Biaxial strain in the (0001) plane that gives Hf2SiC (R-3m) the wanted in-plane stress

This run series determines the biaxial strain in the (0001) plane at which the in-plane stress of Hf2SiC (R-3m) reaches 4.02 GPa, within 0.40 GPa. Each run is a SevenNet-0 calculation in SevenNet. Runs are possible only at the following settings: -2, -1, +1 and +2 %.

The first run is at -1 %. It gives -2.26 GPa. The current value is too low. It is known that more stretching needs more tensile stress. The search therefore moves to +2 %, which gives 4.25 GPa. The result matches the target of 4.02 GPa within the tolerance. No further runs are needed.